In search of the right pressure: the density of MgZn2O3 (P3m1)

At which pressure does the density of MgZn2O3 (P3m1) reach 5.24 g/cm³, within 0.02 g/cm³? Calculations with PET-MAD-S 1.6 in UPET 0.3.1 are used to answer this question. Calculations are available only at the following settings: 0, 4, 8, 12 and 16 GPa.

A first calculation at 0 GPa yields 4.76 g/cm³. It is well established that pressure raises the density. As the current result was too low, the setting 8 GPa was the sensible next choice, and it returned 5.02 g/cm³. A straight line through the previous two results meets the target at approximately 14.8 GPa. Running at the nearest available setting, 16 GPa, gives 5.24 g/cm³. This meets the target within the tolerance, and three runs were needed in all.

All runs mentioned in the preceding account appear in the table below, listed in the order in which they were performed.

```
pressure (GPa),density (g/cm³)
0,4.76
8,5.02
16,5.24
```